## Search over biaxial strain in the (100) plane for a target volume per atom of AlGaIn2O6 (Cm)

This search looks for the biaxial strain in the (100) plane at which AlGaIn2O6 (Cm) reaches a volume per atom of 11.35 Å³, within 0.02 Å³. I ran the calculations with PBEsol in VASP 6.6.1. The available settings are limited to -3.6, -2.4, -1.2 and 0 %, and I have no runs at any other value.

At 0 %, the first result was 11.61 Å³.

The value so far is too high. Since stretching a crystal usually gives it more volume, I moved to -1.2 %, which gave 11.48 Å³.

From a straight line through the last two runs I expected the target near -2.4 %. The run at -2.4 %, the nearest setting, gave 11.36 Å³.

The result lies within the tolerance of the target, so no further runs are needed.